## Dependence of the volume per atom of CsLaS2 (R-3m) on biaxial strain in the (11-20) plane

The search determines the biaxial strain in the (11-20) plane at which the volume per atom of CsLaS2 (R-3m) reaches 31.14 Å³ to within 0.05 Å³, using PBEsol calculations in SIESTA. The computed data cover only the settings -0.8, 0, +0.8 and +1.6 %.

A first calculation at 0 % yields 31.46 Å³. With the current value too high, the search moves to -0.8 %, because stretching a crystal usually gives it more volume. This setting gives 31.13 Å³. The target of 31.14 Å³ is thus met within the tolerance. The exact target of 31.14 Å³ corresponds, by interpolation, to about -0.776 %.